Among 9 crystals of space group P-43m that contain tellurium, we look for one with a Grüneisen parameter of 0.429, within 0.020, calculating the Grüneisen parameter with PBEsol in Quantum ESPRESSO for one candidate at a time. The shear modulus of each candidate is known from earlier calculations and is listed below.

| candidate | shear modulus (GPa) |
|---|---|
| NbCu3Te4 | 23.2 |
| Cd4Te3Se | 14.2 |
| Mg3ZnTe4 | 13.6 |
| Be3CdTe4 | 28.4 |
| Zn3CdTe4 | 20.6 |
| MgHg3Te4 | 12.7 |
| Cd4TeSe3 | 14.8 |
| Be4Te3S | 45.7 |
| MgZn3Te4 | 19.4 |

In earlier results for crystals of space group P-43m that contain tellurium, candidates with a higher shear modulus mostly also had a larger Grüneisen parameter, so we let the shear modulus steer the search.

First in line is Be3CdTe4. Its Grüneisen parameter is 0.872. The value lies above the target, so we move to MgHg3Te4, whose lower shear modulus of 12.7 GPa should help. It gives 0.415. This meets the target of 0.429 within the tolerance, so the search ends with this crystal.